This section searches 10 crystals that contain mercury for a band gap of 1.61 eV within 0.06 eV, calculating one candidate at a time with G0W0@PBE in ABINIT. Before these calculations, the structures were relaxed with PBE+D3(BJ). The table below gives the known mean atomic mass of every candidate.

| candidate | structure | mean atomic mass (u) |
|---|---|---|
| CdHgBr4 | P-4m2 | 105 |
| HgS | P3_221 | 116 |
| ZnHg2Se3 | C2 | 117 |
| HgO | P3_221 | 108 |
| MgHgCl4 | P-4m2 | 61 |
| Hg3SeS2 | C2 | 124 |
| HgIBr | P-4m2 | 136 |
| CdHgI2Br2 | P-4m2 | 121 |
| HgICl | P-4m2 | 121 |
| TiHgCl2O2 | Pmm2 | 59 |

In earlier results for crystals that contain mercury, the mean atomic mass and the band gap mostly move in opposite directions, a higher mean atomic mass corresponding to a smaller band gap. This trend directs the search. For MgHgCl4, the first candidate, the calculation gives 4.28 eV. Being above the target, the result points to a crystal with a higher mean atomic mass. For HgIBr, with 136 u, the calculation gives 1.66 eV. With this result the search among the crystals is complete, after two runs.